# Finding the strain along [111] under uniaxial stress that gives AlNi (CsCl type) the wanted volume per atom

Problem: at which strain along [111] under uniaxial stress does the volume per atom of AlNi (CsCl type) reach 11.596 Å³, to within 0.010 Å³? We answer this with PET-OMAD-S calculations in UPET 0.3.1. Keep in mind that calculations are available only at -2, -1, 0, +1 and +2 %, so the answer has to be one of these settings.

A first run at -1 % gives 11.665 Å³. So far the result is too high. Recall that stretching a crystal usually gives it more volume. Following that, we try -2 % next and obtain 11.595 Å³. This is within the tolerance, so the search stops here.